Our goal is a Fermi velocity of 15.17 ×10⁵ m/s, within 0.40 ×10⁵ m/s, and the candidates are 11 elemental crystals. Each is calculated separately with r2SCAN+D3(BJ) using VASP.

Earlier calculations give the mean nearest-neighbour distance of each candidate, and these values are listed in the table below.

| candidate | mean nearest-neighbour distance (Å) |
|---|---|
| Bi (bcc) | 3.40 |
| Br (I4/mmm) | 2.84 |
| Ag (P6_3/mmc) | 2.88 |
| La (fcc) | 3.69 |
| In (Pm-3m) | 3.02 |
| Al (hcp) | 2.80 |
| La (hcp) | 3.68 |
| Au (fcc) | 2.90 |
| K (bcc) | 4.58 |
| Se (Pm-3m) | 2.80 |
| I (I4/mmm) | 3.21 |

For elemental crystals, earlier results suggest that the mean nearest-neighbour distance and the Fermi velocity tend to move in opposite directions: a larger mean nearest-neighbour distance mostly comes with a lower Fermi velocity. This guides the choice of candidates.

For the first candidate, I, the Fermi velocity is found to be 12.86 ×10⁵ m/s. Since the value lies below the target, we turn to a crystal with a smaller mean nearest-neighbour distance, namely Au with 2.90 Å, and obtain 14.31 ×10⁵ m/s. That result is too low, so a crystal with a smaller mean nearest-neighbour distance comes next: Al, whose mean nearest-neighbour distance is 2.80 Å. It gives 15.20 ×10⁵ m/s. This crystal is therefore the one the search was looking for.